Using r2SCAN+rVV10 in VASP 6.6.1, I searched for the strain along [001] under uniaxial stress at which the density of states near the Fermi level of TiMo (Cmmm) equals 1.081 states/eV per atom, within a tolerance of 0.010 states/eV per atom. Please keep in mind that the runs are restricted to -1.5, 0, +1.5 and +3 %.

The first run, at 0 %, gave 1.116 states/eV per atom.

The result is too high, but a single run cannot indicate the direction. A second run at -1.5 % gave 1.054 states/eV per atom. I was not able to find a setting that reaches the target. The results for -1.5 % and 0 %, which are adjacent among the available settings, bracket 1.081 states/eV per atom without either being within the tolerance. The closest result is that of -1.5 %, 1.054 states/eV per atom. On a straight line between the two, the target would be reached at about -0.8 %.